Biaxial strain in the (0001) plane required for a specified volume per atom in AlInO3 (R3c)

For AlInO3 (R3c), the biaxial strain in the (0001) plane is varied until the volume per atom equals 10.33 Å³ within 0.03 Å³. Each run is a PBEsol calculation in VASP. The set of permitted settings is -2, -1, 0, +1 and +2 %. Runs outside this set are not possible.

The first run, at -2 %, gives 9.96 Å³. The current value is too low. Since stretching a crystal usually gives it more volume, the next run uses -1 %. It gives 10.09 Å³. A straight line through the last two runs reaches the target at about +0.8 %. The nearest available setting is +1 %, which gives 10.34 Å³. 10.34 Å³ at +1 % is within tolerance. The search is complete.